At which biaxial strain in the (001) plane does the volume per atom of MgSiN2 (I-42d) reach 10.399 Å³, within 0.010 Å³? This was determined with r2SCAN+D4 calculations in VASP 6.6.1. At -3.6, -2.4, -1.2 and 0 %, and at no other setting, runs could be performed.

A value of 10.316 Å³ is obtained in the first run, at -2.4 %.

It is known that stretching a crystal usually gives it more volume. With the current value too low, -1.2 % is chosen next and yields 10.395 Å³. Since this is within the tolerance, no further runs are needed, and the search is complete after two runs.